We search 11 crystals of space group Cc for a formation energy of -2.29 eV/atom, within 0.09 eV/atom. Candidates are calculated one by one with PBEsol in VASP 6.6.1.

The mean atomic mass of every candidate is known in advance. It is listed below.

<table>
<tr><th>candidate</th><th>mean atomic mass (u)</th></tr>
<tr><td>Cd2SeS</td><td>84.0</td></tr>
<tr><td>GaIn2As3</td><td>87.4</td></tr>
<tr><td>Cd4GeS6</td><td>65.0</td></tr>
<tr><td>Hg4SiS6</td><td>93.0</td></tr>
<tr><td>Zn4SiS6</td><td>43.8</td></tr>
<tr><td>SrGa2O4</td><td>41.6</td></tr>
<tr><td>AgHgPS3</td><td>72.6</td></tr>
<tr><td>Fe2NiC</td><td>45.6</td></tr>
<tr><td>TiSiO4</td><td>23.3</td></tr>
<tr><td>Cd4SiS6</td><td>60.9</td></tr>
<tr><td>NbVO5</td><td>32.0</td></tr>
</table>

In crystals of space group Cc, a higher mean atomic mass tends to come with a higher formation energy. Earlier results show this, and it steers the next pick.

First comes NbVO5, with a result of -2.54 eV/atom. That is too low. So we take a crystal with a higher mean atomic mass: SrGa2O4, at 41.6 u. It gives -2.30 eV/atom. The target was -2.29 eV/atom, and this crystal meets it. We stop after two runs.